At which biaxial strain in the (010) plane does the band gap of Cu2SiS3 (Cmc2_1) come to 1.066 eV, within 0.009 eV? Calculations with PBEsol, carried out in VASP 6.6.1, are used to answer this. The settings for which runs can be made are limited to 0, +0.75, +1.5 and +2.25 %. Values between or beyond these cannot be calculated.

A first run is made at 0 %. It gives 1.236 eV. The first run, at the extreme setting, gave a value that was too high, which leaves only one direction open. The run at +1.5 % comes next and yields 1.160 eV.

Since the last step went the right way but fell short, the next run is at +2.25 %. It yields 1.062 eV. This lies within the tolerance of the target value, and no further runs are needed. If interpolated between the runs, the setting for exactly 1.066 eV is about +2.219 %.

For reference, all runs are collected in the following table in the sequence in which they were made.

| strain (%) | band gap (eV) |
|---|---|
| 0 | 1.236 |
| 1.5 | 1.160 |
| 2.25 | 1.062 |